At which biaxial strain in the (0001) plane does the minimum direct gap of HfTiMn2O6 (R3) come to 0.994 eV, within 0.010 eV? This is answered with PBEsol in CP2K. All structures had first been relaxed with LDA. Values can be obtained at -1, -0.5, 0, +0.5 and +1 %, but not in between.

The search starts at 0 %. This gives 0.940 eV.
This is below the target. A second run, at +0.5 %, is needed to find the direction. It gives 0.991 eV.
That is within the tolerance, so no further run is needed.